At what pressure does the volume per atom of BaHgF4 (R-3m) reach 16.42 Å³, within 0.07 Å³? Calculations with PBEsol in GPAW are used to answer this. Only the settings 0, 2, 4 and 8 GPa may be used for the runs.

A first run at 0 GPa gives 16.79 Å³. It is known that pressure lowers the volume per atom. With the current value too high, the appropriate next setting is therefore 2 GPa, giving 16.39 Å³. The result meets the target within the tolerance, and the search stops here, after two runs.